# Selecting from crystals that contain phosphorus by minimum direct gap

This search looks through 11 crystals that contain phosphorus for a minimum direct gap of 1.7 eV, within 0.1 eV. I ran PBEsol calculations in GPAW for one candidate after another. For each candidate, the formation energy from earlier calculations is as follows.

| candidate | structure | formation energy (eV/atom) |
|---|---|---|
| AlPO4 | P2_1 | −2.619 |
| AlIn4As2P3 | Cm | −0.269 |
| In8AsP7 | Fmm2 | −0.219 |
| Al5InAs3P3 | P1 | −0.451 |
| AlIn2P3 | Cc | −0.340 |
| In6AsP5 | Pm | −0.215 |
| BPS4 | I-4 | −0.327 |
| CdP2O6 | C2/m | −1.724 |
| K4ZnAsP | R3m | −0.400 |
| Cs2Mg2SbP | P4mm | −0.609 |
| HgPdP4 | Pc | −0.107 |

For crystals that contain phosphorus, earlier results show that a higher formation energy mostly goes with a smaller minimum direct gap, and I choose the next candidate on that basis.

Starting candidate: AlIn4As2P3, result 0.6 eV.

The result is below the target. Next came Cs2Mg2SbP, with a lower formation energy of −0.609 eV/atom, which gave 1.0 eV.

To bring the value up, I picked CdP2O6, with a lower formation energy (−1.724 eV/atom), and got 3.4 eV.

After three runs, I am ending the search without a match. Based on the results so far and the rule guiding the search, the crystal I am looking for should have a formation energy between −1.724 eV/atom and −0.609 eV/atom, but none of the untried candidates falls in that range. The closest result was that of Cs2Mg2SbP, with 1.0 eV.